Tuning the effective hole mass of Al5InAs5P (Cm) by share of Al replaced by Ga

For Al5InAs5P (Cm), at which share of Al replaced by Ga does the effective hole mass come to 0.07 mₑ within 0.01 mₑ? This is settled by PBEsol calculations in VASP. We can run at 0, 40, 60, 80 and 100 % and at no other settings.

Starting at 0 %, the result is 0.23 mₑ. As the opening run used the end-most setting and the result was too high, the search can only go one way from here. 60 % gave 0.12 mₑ.

Drawing a straight line through the last two points puts the target near 87 %. We run the nearest available setting, 80 %, and get 0.10 mₑ. The value moved towards the target without reaching it, so we go further, to 100 %, and get 0.07 mₑ. That is within the tolerance of the target, so the search stops here after four runs.